Screening crystals that contain ruthenium by maximum zone-centre phonon frequency without LO shift

The task: find one of 12 crystals that contain ruthenium whose maximum zone-centre phonon frequency without LO shift is 199.62 cm⁻¹, within 20.00 cm⁻¹. We calculate candidates one by one with SevenNet-0 in SevenNet. Earlier work gives us the mean nearest-neighbour distance for all candidates. The table collects them.

| candidate | structure | mean nearest-neighbour distance (Å) |
|---|---|---|
| Ca2LuRuO6 | C2/m | 2.07 |
| PtRuSiGe | Pmc2_1 | 2.43 |
| Ta3AlRu8 | R3m | 2.67 |
| Ga5Co2Ru3 | R-3m | 2.52 |
| AgPt2Ru | P3m1 | 2.75 |
| AlRu2Mo | P4/mmm | 2.65 |
| ZrRuPb2O6 | P4/mmm | 2.19 |
| Sr3Ru2SnO9 | P4/mmm | 2.16 |
| AgRh2Ru | P3m1 | 2.70 |
| SrRuO3 | P4/mbm | 2.12 |
| TaVRu2O8 | Cmm2 | 1.97 |
| Co2NiRuSi8 | R3m | 2.33 |

The choice follows a trend from earlier results for crystals that contain ruthenium: a larger mean nearest-neighbour distance mostly comes with a lower maximum zone-centre phonon frequency without LO shift. The search begins with Ga5Co2Ru3, at a maximum zone-centre phonon frequency without LO shift of 225.82 cm⁻¹. We need a lower value, so we move to a larger mean nearest-neighbour distance. Ta3AlRu8 has 2.67 Å and gives 365.88 cm⁻¹. Ta3AlRu8 breaks the rule of thumb. Its result moves away from the target. The mean nearest-neighbour distance alone does not decide. We continue. We need a lower value, so we move to a larger mean nearest-neighbour distance. AgPt2Ru has 2.75 Å and gives 203.88 cm⁻¹. This is within the tolerance of the target, and the search stops after three runs.